Calculations with SCAN (VASP) were run on one candidate after the other to find which of 10 crystals of space group Pm that contain nitrogen has a band gap of 3.431 eV, with a tolerance of 0.070 eV. The geometries used here come from an earlier relaxation with r2SCAN.

Already available for all candidates is the mean atomic mass, as listed here.

```
candidate,mean atomic mass (u)
V2WCN2,54.3
Ta2WCN2,97.6
Sc3In2As3N8,43.8
Si5SnN8,26.5
AlIn2AsN4,48.4
Si3Ge2PbN8,39.2
GaInAsN,68.4
Nb2WCN2,68.3
Al3InPN3,33.6
YScAlInN4,41.5
```

Among crystals of space group Pm that contain nitrogen, a higher mean atomic mass has mostly gone with a smaller band gap in earlier results, and the choice of candidates follows this trend.

1. First in line is YScAlInN4, yielding 1.786 eV.
2. Since the value is below the target, the next choice is Al3InPN3, whose mean atomic mass is lower at 33.6 u. The result is 0.178 eV.
3. The result for Al3InPN3 moved away from the target, contrary to the rule of thumb, so the mean atomic mass is evidently not all that counts. Since the value falls short, a candidate with a lower mean atomic mass comes next. That is Si5SnN8 (26.5 u), which gives 3.469 eV.

Hence this crystal is the one being looked for, and no further candidates need to be examined.